The goal was to find, among 11 crystals that contain iron, a crystal with a net spin moment per atom of 0.737 μB, give or take 0.050 μB. Candidates were calculated one by one with WC in FLEUR. Before these calculations, the crystal structures had been relaxed with r2SCAN. Earlier calculations had already given the density of states near the Fermi level of each candidate, as listed below.

| candidate | structure | DOS within 0.2 eV of the Fermi level (states/eV per atom) |
|---|---|---|
| InFe | P6/mmm | 0.748 |
| FeB | Cmcm | 0.737 |
| Fe2O3 | R-3c | 1.261 |
| FeNi | CsCl type | 1.589 |
| AlFe3C | Pm-3m | 0.950 |
| Fe3Co2Ni | P-3m1 | 1.249 |
| KFe2As2 | I4/mmm | 0.785 |
| Fe2NiPt5 | I4/mmm | 1.045 |
| Fe2Ni | CdI2 type | 1.028 |
| Fe3Ni3Pt2 | P-4m2 | 0.970 |
| MnFe | CsCl type | 1.235 |

This rule held for crystals that contain iron in earlier results: those with a higher density of states near the Fermi level mostly had a larger net spin moment per atom. It shaped the order of the search. The first candidate was InFe, with a net spin moment per atom of 0.999 μB. Too high, and the search moved to a lower density of states near the Fermi level, choosing FeB (0.737 states/eV per atom), which gave 0.736 μB. This crystal met the target, and the search ended there.